Among 13 crystals that contain chromium, we look for a formation energy of −0.947 eV/atom, within 0.040 eV/atom. The formation energy of each candidate is calculated in turn, with rev-vdW-DF2 in VASP.

The table below lists the mean nearest-neighbour distance of each candidate, taken from earlier calculations.

```
candidate  structure  mean nearest-neighbour distance (Å)
CrClO           Pmmn                                 2.09
CrCdO2        P4/mmm                                 2.09
Cr2SbIBr2       Pmm2                                 2.59
CrCoS2Br2       Pmm2                                 2.35
VCrTe4         P-6m2                                 2.67
CrSiTe3          R-3                                 2.54
Cr2PIBr2        Pmm2                                 2.49
Cr2TeBr2O       Pmm2                                 2.32
NbCrSe2S2       P3m1                                 2.43
Cr4S3Cl4O       Pmm2                                 2.30
CrS2           Fd-3m                                 2.34
Cr2AsIBr2       Pmm2                                 2.53
CrWSb2Cl2      P-6m2                                 2.66
```

Among crystals that contain chromium, a larger mean nearest-neighbour distance has mostly gone with a higher formation energy in earlier results. This tells us where to look first.

The first candidate is Cr2PIBr2, and its formation energy comes out as −0.425 eV/atom. The result is above the target, so the next candidate should have a smaller mean nearest-neighbour distance. We take Cr4S3Cl4O, whose mean nearest-neighbour distance is 2.30 Å, and get −1.079 eV/atom. Drawing a straight line through the two latest results, we expect the target at a mean nearest-neighbour distance of about 2.34 Å. We take CrS2, at 2.34 Å, and obtain −0.662 eV/atom. The linear estimate gives a mean nearest-neighbour distance of about 2.31 Å. The nearest candidate left is Cr2TeBr2O, whose mean nearest-neighbour distance is 2.32 Å, and its result is −0.701 eV/atom. After four runs, the search ends without a match. The results so far, together with the rule that guided the search, place the wanted crystal at a mean nearest-neighbour distance between 2.30 Å and 2.32 Å, but none of the untried candidates falls in that range. The closest result was that of Cr4S3Cl4O, at −1.079 eV/atom.